### Finding a chosen maximum zone-centre phonon frequency without LO shift among crystals that contain arsenic

The target is a maximum zone-centre phonon frequency without LO shift of 628 cm⁻¹, within 20 cm⁻¹. There are 11 crystals that contain arsenic to choose from. Candidates are calculated one by one, using PBE+D4 in CP2K 2026.2.

Each candidate's volume per atom comes from an earlier calculation. The table gathers these values.

| candidate | structure | volume per atom (Å³) |
|---|---|---|
| GaAlAs2 | P-4m2 | 22.88 |
| AlGa2As3 | P3m1 | 22.96 |
| InAs | zinc blende | 28.86 |
| In2AsP | P3m1 | 27.25 |
| AlGa2As2N | Imm2 | 18.19 |
| AlIn2AsN2 | P3m1 | 17.24 |
| AlBAsN | P-6m2 | 14.85 |
| AlGaSbAs | R3m | 26.06 |
| AlGa2As2P | I-4m2 | 21.98 |
| In2SbAs | P3m1 | 32.03 |
| AlBBiAs | P3m1 | 21.86 |

For crystals that contain arsenic, earlier results link two properties. When the volume per atom is larger, the maximum zone-centre phonon frequency without LO shift is mostly lower. The search follows this trend. The first candidate is AlGa2As3. Its maximum zone-centre phonon frequency without LO shift comes out at 372 cm⁻¹. That is too low. So the next crystal should have a smaller volume per atom. The choice is AlGa2As2N, with a volume per atom of 18.19 Å³. It gives 484 cm⁻¹. Too low. The next candidate needs a smaller volume per atom. That is AlBAsN, at 14.85 Å³. Its result is 957 cm⁻¹. Use a straight line through the two latest results. It suggests a volume per atom of about 17.17 Å³. The nearest candidate left is AlIn2AsN2, at 17.24 Å³. It gives 581 cm⁻¹. Consider where the search now stands. Judging by the results and the search rule, the wanted volume per atom lies between 14.85 Å³ and 17.24 Å³. Every candidate still untried falls outside this interval. The best result so far is that of AlIn2AsN2. It reached 581 cm⁻¹. The search therefore closes without a match.